We want to find the biaxial strain in the (0001) plane at which NiS (NiAs type) has a maximum zone-centre phonon frequency without LO shift of 315.77 cm⁻¹, within 0.80 cm⁻¹. The runs are done with LDA, using SIESTA. We should keep in mind that runs can only be made at the following settings: -2.4, -1.2, 0, +1.2 and +2.4 %.

The first calculation is done at 0 %. It gives 309.27 cm⁻¹.

We are too low, but one run does not show which direction raises the value. A second run at −1.2 % gives 313.01 cm⁻¹.

The straight line through the two most recent results crosses the target close to −2.1 %. So we run at −2.4 %, the nearest setting, and get 315.34 cm⁻¹.

The result is close enough to the target of 315.77 cm⁻¹, and no further runs are needed.

The table below lists every run described above, in the order in which they were made.

```
strain (%),"max. phonon at Γ, no LO shift (cm⁻¹)"
0,309.27
-1.2,313.01
-2.4,315.34
```